We determine, with PBEsol in VASP, the pressure at which Ge3SnSe3S (Pmm2) attains a lattice parameter a of 3.88 Å to within 0.01 Å. The accessible settings are restricted to 0, 2, 4 and 8 GPa.

The first run, at 0 GPa, gives 3.93 Å.
Because pressure usually shortens the lattice parameters, a value that is too high points to 2 GPa. It gives 3.90 Å.
The last two results, joined by a straight line, meet the target near 3.3 GPa. At 4 GPa, the closest available setting, the value is 3.88 Å.
This is within tolerance of the target, and no further runs are needed.